# The volume per atom of AlGaBAs3 (P3m1) and the biaxial strain in the (11-20) plane needed to hit the target

To see where the volume per atom of AlGaBAs3 (P3m1) comes to 20.1 Å³ within 0.1 Å³, I varied the biaxial strain in the (11-20) plane and calculated each case with LDA in SIESTA. Any run I do has to be at one of 0, +1, +2 and +3 %, as no other settings are possible.

My first run, at 0 %, gave 19.5 Å³.

The last result was too low, and since stretching a crystal usually gives it more volume, +1 % was the sensible next setting. That run gave 19.8 Å³.

The last two runs, joined by a straight line, point to about +2.0 %. I went with +2 %, the closest I could do, which gave 20.1 Å³.

That meets the target: at +2 % the value is 20.1 Å³. It took three runs in all.